### Finding the biaxial strain in the (0001) plane that gives Pb5Te2Se2S (R3m) the wanted volume per atom

The task is to find out at which biaxial strain in the (0001) plane the volume per atom of Pb5Te2Se2S (R3m) equals 32.045 Å³, within 0.050 Å³, using calculations with PET-OMat-S in UPET. Only the settings -1.2, 0, +1.2 and +2.4 % can be used for the runs, so we have to pick from this list.

The calculation at 0 % comes first and gives 31.462 Å³.
The value so far is too low. Since stretching a crystal usually gives it more volume, the next run uses +1.2 %, and it gives 31.773 Å³.
Following a straight line through the last two runs, the target should be at about +2.2 %. So we try +2.4 %, the nearest available setting, and get 32.054 Å³.
We have hit the target of 32.045 Å³ closely enough, so no more runs are needed. In total the search took three runs.